# Locating a target formation energy within crystals of four elements

From a set of 10 crystals of four elements, a crystal with a formation energy of −0.664 eV/atom, within 0.100 eV/atom, is to be found by successive LDA calculations with Quantum ESPRESSO.

The table below lists the previously known mean atomic mass of each candidate.

| candidate | mean atomic mass (u) |
|---|---|
| Zr2Ta2SiC3 (R3m) | 76.06 |
| HfV2RuS8 (P2/m) | 53.16 |
| Mg2HfPbO6 (Amm2) | 53.03 |
| ZrNiRuSi2 (I-4m2) | 61.43 |
| ScHfCo4Si4 (Cmmm) | 57.15 |
| NaLaTi2O6 (Pmm2) | 35.36 |
| La2MgGeO6 (R-3) | 47.07 |
| Sr2ZrTiO6 (Fm-3m) | 41.03 |
| ZrHfAlN3 (P3m1) | 56.45 |
| TaNb2VN4 (Pmm2) | 59.22 |

The choice of candidates is guided by earlier results for crystals of four elements, in which those with a higher mean atomic mass mostly show a higher formation energy.

ScHfCo4Si4 is calculated first and gives −0.873 eV/atom. The result lies below the target, and the next candidate is therefore TaNb2VN4, whose mean atomic mass is higher at 59.22 u. A value of −1.550 eV/atom is obtained. For TaNb2VN4, the deviation from the target increases rather than decreases, which shows that the mean atomic mass is not all that matters. The search proceeds. As the result is too low, ZrNiRuSi2 is calculated next, its mean atomic mass of 61.43 u being higher. It yields −0.840 eV/atom. As the result is too low, Zr2Ta2SiC3 is calculated next, its mean atomic mass of 76.06 u being higher. It yields −0.719 eV/atom. With this value, the target of −0.664 eV/atom is reached, and this crystal was taken as the answer after four runs.